Pressure as a control parameter for the lattice parameter c of Na2Ti3Cl8 (R-3m)

At which pressure does the lattice parameter c of Na2Ti3Cl8 (R-3m) come to 20.2934 Å, within 0.0400 Å? This is determined from PET-OMat-S calculations carried out in UPET. Only the settings 0, 1, 2 and 4 GPa are accessible to the calculations.

A first calculation at 4 GPa gives 19.4621 Å. The current value is too low. It is known that pressure usually shortens the lattice parameters. The search therefore moves to 1 GPa, which yields 20.0348 Å. A linear estimate from the last two runs gives about −0.4 GPa. Since 0 GPa is the nearest available setting, it is used next, yielding 20.3152 Å. The result is within the tolerance, so the search is complete after three runs.

The table below lists every run from the preceding description, ordered by time of execution.

<table>
<tr><th>pressure (GPa)</th><th>c (Å)</th></tr>
<tr><td>4</td><td>19.4621</td></tr>
<tr><td>1</td><td>20.0348</td></tr>
<tr><td>0</td><td>20.3152</td></tr>
</table>